Search for the biaxial strain in the (0001) plane that brings the mean nearest-neighbour distance of HfTi4C2N3 (R3m) to 2.0839 Å, within 0.0008 Å, using GFN1-xTB calculations in tblite. Calculations are limited to the settings -1, -0.5, 0, +0.5 and +1 %.

At -0.5 % the result is 2.0885 Å. -1 % next, because the value is too high and stretching a crystal usually moves its atoms apart. Result: 2.0844 Å. This is close enough to 2.0839 Å, so the search ends here, after two runs.